### B2SbAs (P-4m2): setting the mean nearest-neighbour distance by pressure

Our goal here: a mean nearest-neighbour distance of 2.0789 Å for B2SbAs (P-4m2), within 0.0030 Å, by choosing the right pressure. All runs are done with PBEsol+D3(BJ) in GPAW 26.7.0. The settings we are able to run are 0, 4, 8 and 12 GPa, and no others.

Starting at 4 GPa, we obtain 2.0973 Å. The result so far is too high. Since pressure usually brings the atoms closer together, the next run uses 12 GPa, which gives 2.0614 Å. Drawing a straight line through the last two results, the target lies near 8.1 GPa. The nearest available setting, 8 GPa, gives 2.0784 Å. The result lies within the tolerance, which completes the search.